### Matching a desired Debye temperature within a set of crystals that contain indium

Suppose we need a crystal with a Debye temperature of 341.12 K, within 10.00 K, from a set of 12 crystals that contain indium. Calculations with r2SCAN in VASP are done for one candidate after another.

We begin from the mean nearest-neighbour distance of each candidate, known from earlier calculations and shown in the table below.

| candidate | structure | mean nearest-neighbour distance (Å) |
|---|---|---|
| InN | wurtzite | 2.16 |
| Sc5InN6 | P4/mmm | 2.24 |
| ScInN2 | Pmc2_1 | 2.12 |
| InPd | CsCl type | 2.83 |
| In2AsP | P-4m2 | 2.59 |
| InN | zinc blende | 2.17 |
| CuInS2 | P-4m2 | 2.36 |
| In2AsN | P-4m2 | 2.33 |
| Ca2InAgSe4 | I-42m | 2.68 |
| In3AgSb2Te2 | P-4m2 | 2.81 |
| Al2InAs3 | P3m1 | 2.48 |
| Sc3InN | Pm-3m | 2.42 |

In earlier results for crystals that contain indium, the mean nearest-neighbour distance and the Debye temperature mostly move in opposite directions, those with a larger mean nearest-neighbour distance having a lower Debye temperature. We follow this trend in choosing.

1. A first calculation for In2AsP yields a Debye temperature of 276.17 K.
2. The result is too low. Following the rule of thumb, we pick Al2InAs3, which has a smaller mean nearest-neighbour distance of 2.48 Å, and obtain 336.06 K.

The result agrees with 341.12 K within the tolerance, so this is the crystal that was sought.